### Finding a crystal with a chosen refractive index among crystals that contain caesium

The question is which of 13 crystals that contain caesium has a refractive index of 2.135, within 0.020. I calculate the refractive index for one candidate at a time with PBEsol in the unnamed plane-wave code.

Before starting, I collect the known minimum direct gap of each candidate from earlier calculations in a table.

| candidate | structure | minimum direct gap (eV) |
|---|---|---|
| CsZnF3 | cubic perovskite | 4.36 |
| CsPH2O4 | P2_1/m | 5.41 |
| Cs4GeSnCl12 | R-3m | 2.32 |
| Cs2LiLaCl6 | Fm-3m | 4.69 |
| CsNbO3 | P4mm | 2.62 |
| Cs4Au6S5 | P31m | 2.23 |
| Cs2PdC2 | P-3m1 | 1.71 |
| CsBaI3 | cubic perovskite | 3.68 |
| Cs2Ag4IBrCl4 | Pm | 2.08 |
| Cs2ZrF6 | Fm-3m | 7.25 |
| Cs2O | R-3m | 1.52 |
| Cs4HfGeCl12 | R-3m | 2.56 |
| Cs3Bi2Br9 | P-3m1 | 2.41 |

In earlier results for crystals that contain caesium, the ones with a larger minimum direct gap have mostly shown a lower refractive index. This guides which candidate I try next.

1. My first calculation is for Cs2LiLaCl6. It gives 1.739.
2. The value is below the target. I move to Cs2Ag4IBrCl4, whose minimum direct gap is smaller (2.08 eV), and obtain 1.887.
3. Too low. The next candidate has a smaller minimum direct gap: Cs2O (1.52 eV). The result is 2.145.

The calculation for Cs2O gives 2.145, which meets the target of 2.135. The search is finished after three runs.